The target is an electron affinity of 3.89 eV for Tl4O3 (single layer), with a tolerance of 0.01 eV. The setting to be varied is the biaxial strain in its plane. All runs use LDA in VASP. The crystal structures had been relaxed beforehand with PBEsol. Calculations are available only at the following settings: -2, -1, 0, +1 and +2 %.

A first calculation at -2 % yields 3.81 eV. The value from the first run is too low. That run used the outermost setting, so nothing lies further in that direction. We therefore turn to -1 %, and obtain 3.86 eV.

A linear estimate from the last two results points to about -0.4 %. We take the closest setting, 0 %, and obtain 3.90 eV. The target of 3.89 eV is thus met. The search required three runs.